Dependence of the Fermi velocity of In2Au (antifluorite) on biaxial strain in the (111) plane

The question addressed was at what biaxial strain in the (111) plane the Fermi velocity of In2Au (antifluorite) would be 11.64 ×10⁵ m/s, with a tolerance of 0.03 ×10⁵ m/s. It was answered by a series of r2SCAN calculations in the unnamed code. The calculations were restricted to 0, +1, +2 and +3 %, and no other settings were available.

A first calculation was carried out at 0 % and gave 12.17 ×10⁵ m/s. Because the opening run sat at an extreme of the range and its result exceeded the target, the search continued from the one side left open. Setting +2 % was tried next and yielded 11.65 ×10⁵ m/s. This met the target of 11.64 ×10⁵ m/s within the tolerance, and no further runs were made.